We are looking among 11 crystals of three elements for one with a band gap of 1.84 eV, to within 0.10 eV. Each candidate is calculated separately with r2SCAN+rVV10 in VASP. We did not relax the structures again here. They come from an earlier relaxation with PBE. We have the mean atomic mass for all candidates in hand. Here it is.

| candidate | mean atomic mass (u) |
|---|---|
| MgRuAs2 (R3m) | 68.80 |
| GaIn4P5 (I-4m2) | 68.39 |
| LaScO3 (I4/mcm) | 46.37 |
| Mg2Zr3O8 (P6_3mc) | 34.64 |
| YGaN2 (P3m1) | 46.66 |
| ZnHgSe2 (R3m) | 105.98 |
| PtWGe (I4mm) | 150.52 |
| LaLuO3 (cubic perovskite) | 72.38 |
| TaNbC2 (Pmm2) | 74.47 |
| Ga3Sb2P (C222) | 80.61 |
| TiMnO3 (R-3) | 30.16 |

For crystals of three elements, earlier results show a band gap that is mostly smaller where the mean atomic mass is higher. We let this guide which candidate to try.

For PtWGe, the first candidate, the band gap is 0.00 eV. Since we fell short, we look for a lower mean atomic mass. ZnHgSe2, at 105.98 u, gives 0.00 eV. Too low. The next candidate is GaIn4P5, with a lower mean atomic mass of 68.39 u, and it gives 0.94 eV. A straight line through the last two results puts the target at a mean atomic mass of about 32.40 u. Of the candidates left, TiMnO3 comes nearest (30.16 u), and it gives 1.85 eV. That is within the tolerance, so this is the crystal we were looking for.